## Finding the biaxial strain in the (001) plane that gives TiSi2 (Fddd) the wanted density

Question: which biaxial strain in the (001) plane brings the density of TiSi2 (Fddd) to 3.98 g/cm³, within 0.01 g/cm³? We use MACE-MPA-0 calculations in MACE 0.3.16 to find out. Only the settings -2, -1, 0, +1 and +2 % can be used for the runs.

The search starts at 0 %, with a result of 4.11 g/cm³. The current value is too high. Because stretching a crystal usually lowers its density, the next setting is +1 %. This run gives 4.05 g/cm³. A straight line through the last two points crosses the target near +2.2 %. The closest setting we can run is +2 %. It gives 3.98 g/cm³. That meets the target of 3.98 g/cm³. No more runs are needed.